## Tuning the Poisson's ratio of ZrB2 (P6/mmm) by pressure

The aim is to find the pressure at which the Poisson's ratio of ZrB2 (P6/mmm) reaches 0.1600, within 0.0005. Calculations with PET-OMAD-S in UPET are used to answer this. Because the runs were restricted to 0, 2.5, 5, 7.5 and 10 GPa, intermediate settings are not considered here.

A first calculation is made at 0 GPa and gives 0.1508. Because the opening run at the extreme end of the range already produced a value below the target, the search could move in one direction only. At 5 GPa the result was 0.1518. The last step moved in the right direction but not far enough. A run further on, at 7.5 GPa, gives 0.1544. Drawing a straight line through the two most recent results puts the target near 12.9 GPa. The closest setting that can be used, 10 GPa, yields 0.1602. In total four runs were needed, as this result falls within the tolerance.